### Search among crystals of space group R3m for a given Young's modulus

Which of these 11 crystals of space group R3m reaches a Young's modulus of 48 GPa within 10 GPa? Running them in turn with PET-MAD-S 1.6 in UPET. Known from earlier runs: the mean nearest-neighbour distance of each candidate. See the table.

| candidate | mean nearest-neighbour distance (Å) |
|---|---|
| NbSi4C5 | 1.9110 |
| AgAuSn | 2.8499 |
| Ti2Si3C5 | 1.9126 |
| CaScAgN2 | 2.2272 |
| Zn5Cd2Se7 | 2.4780 |
| ZnSnN2 | 2.0387 |
| Ti2V2WC5 | 2.1238 |
| HfWSiC | 2.2890 |
| Al3Ga4N7 | 1.9123 |
| ZrHfAl4C5 | 2.0848 |
| TaNb3WC5 | 2.2197 |

For crystals of space group R3m, a larger mean nearest-neighbour distance mostly goes with a lower Young's modulus. That is from earlier results. We use it to pick the next candidate.

First candidate: ZrHfAl4C5. Young's modulus: 332 GPa. The value is too high. With a larger mean nearest-neighbour distance of 2.8499 Å, AgAuSn is next and gives 43 GPa. That matches the target of 48 GPa. This is the crystal we looked for.